Finding the biaxial strain in the (0001) plane that gives Sn3Pb4Se2S5 (R3m) the wanted density

Here the target is a density of 6.81 g/cm³ for Sn3Pb4Se2S5 (R3m), within 0.01 g/cm³, and the quantity we vary is the biaxial strain in the (0001) plane. Calculations are done with PBE in VASP. Keep in mind that calculations are available only at -3, -2, -1 and 0 %, so the answer has to be one of these settings.

The calculation at -1 % comes out at 6.67 g/cm³. So far the result is too low. Recall that stretching a crystal usually lowers its density. Following that, we try -2 % next and obtain 6.74 g/cm³.

The linear estimate through the last two runs is about -3.0 %. At -3 %, the nearest setting available, the result is 6.81 g/cm³. The target is met within the tolerance, and the search is complete.